## Biaxial strain in the (0001) plane required for a target in-plane stress in CoNi3Si4 (R3)

For CoNi3Si4 (R3), the biaxial strain in the (0001) plane is sought at which the in-plane stress equals -6.865 GPa to within 0.600 GPa. The runs are done with PBE in the unnamed code. Runs are available only at -2, -1, +1 and +2 %.

At +2 %, the first result is 5.640 GPa. It is known that more stretching needs more tensile stress. The value so far being too high, -1 % was chosen next and gave -3.214 GPa. A linear estimate from the last two results puts the target near -2.2 %. The closest setting is -2 %, which gives -6.757 GPa. The value is close enough to the target, so no further run is needed. The search took three runs.

All runs are listed below in the order in which they were carried out.

| strain (%) | in-plane stress (GPa) |
|---|---|
| 2 | 5.640 |
| -1 | -3.214 |
| -2 | -6.757 |